**Choosing among crystals of space group P3m1 that contain nitrogen to match a set mean nearest-neighbour distance**

Which of 16 crystals of space group P3m1 that contain nitrogen has a mean nearest-neighbour distance of 1.96 Å, to within 0.02 Å? Calculations with revTPSS in VASP 6.6.1, one candidate at a time, answer this.

The following table lists the candidates together with their mean atomic mass, known beforehand.

\begin{tabular}{lr}
\hline
candidate & mean atomic mass (u) \\
\hline
InAlN2 & 42.5 \\
B2PN & 16.7 \\
GaIn2N3 & 56.9 \\
Sc3GaIn4N8 & 48.5 \\
Sc3In4BN8 & 44.8 \\
GaInN2 & 53.1 \\
HfTiMo2CN3 & 59.0 \\
TiNbWN3 & 61.1 \\
Ga2AsN & 57.1 \\
HfTiCN & 63.1 \\
InBN2 & 38.4 \\
ScGaN2 & 35.7 \\
ScAl2N3 & 23.5 \\
HfW2CN2 & 97.7 \\
B2SbN & 39.3 \\
ScAlN2 & 25.0 \\
\hline
\end{tabular}

Among crystals of space group P3m1 that contain nitrogen, a higher mean atomic mass has mostly gone with a larger mean nearest-neighbour distance in earlier results. We use this to choose the next candidate.

Starting with GaInN2, the result is 2.00 Å. The result is too high. Choosing a lower mean atomic mass, we take Sc3GaIn4N8, whose mean atomic mass is 48.5 u, and get 2.10 Å. For Sc3GaIn4N8, the result moves away from the target, which the rule of thumb did not lead us to expect. Other factors besides the mean atomic mass must play a part, so the search goes on. Since the value is too high, a crystal with a lower mean atomic mass comes next. That is ScAlN2, at 25.0 u, and it yields 1.95 Å. The result meets the target of 1.96 Å, so this is the crystal we wanted.